Calculations with PBE in the unnamed code are used to find which of 9 crystals of two elements has a volume per atom of 14.89 Å³. Candidates are taken one by one, and a deviation of up to 0.90 Å³ is accepted.

The known mean atomic masses of the candidates are listed below.

```
candidate         mean atomic mass (u)
Be3Te4 (P-6m2)                      77
SnSe2 (P4_2/mnm)                    92
Na2Hg (P6/mmm)                      82
TlB2 (fluorite)                     75
In3Sb (Fm-3m)                      117
Cu4Sn3 (Cmcm)                       87
Cs4Au (Im-3m)                      146
Ba3As2 (P-3m1)                     112
AlSi2 (I4/mmm)                      28
```

In crystals of two elements, as earlier results show, the volume per atom mostly rises with the mean atomic mass: a higher mean atomic mass goes with a larger volume per atom. This guides the search. The first calculation, for In3Sb, gives 28.20 Å³. The value lies above the target, so the next candidate needs a lower mean atomic mass. SnSe2, with 92 u, gives 28.98 Å³. This is against the rule of thumb: SnSe2 lies further from the target. Other factors besides the mean atomic mass matter. The search continues. Since the value is too high, TlB2 is chosen next for its lower mean atomic mass, 75 u. It gives 15.72 Å³. This is the crystal the search was aiming for.